I ask which of 11 crystals of space group I-4m2 that contain phosphorus has a lattice parameter a of 4.50 Å, within 0.01 Å, and calculate the lattice parameter a one candidate at a time with PBE+D3(BJ) in CP2K 2026.2.

The mean atomic mass is already known for every candidate and is listed below.

```
candidate,mean atomic mass (u)
In2CuPS2,64.71
GaIn2AsP2,72.71
GaSb2AsP2,75.02
Al2GaAsP2,43.43
Ga2InB2P5,43.08
AlIn2P3,58.26
Ga2InP3,57.86
AlSb2P3,60.57
Al3As2P,43.63
AlGa2P3,43.23
In3Sb2P,103.16
```

Since earlier results for crystals of space group I-4m2 that contain phosphorus mostly pair a higher mean atomic mass with a larger lattice parameter a, I use the mean atomic mass to pick which candidate to try. The first candidate is AlGa2P3, for which I obtain 3.86 Å. With the result below the target, I move to GaSb2AsP2, whose mean atomic mass of 75.02 u is higher. The calculation gives 3.88 Å. The result falls short of the target. I therefore choose In3Sb2P, whose mean atomic mass is higher at 103.16 u, and obtain 4.50 Å. In3Sb2P meets the target with 4.50 Å, reached after three runs.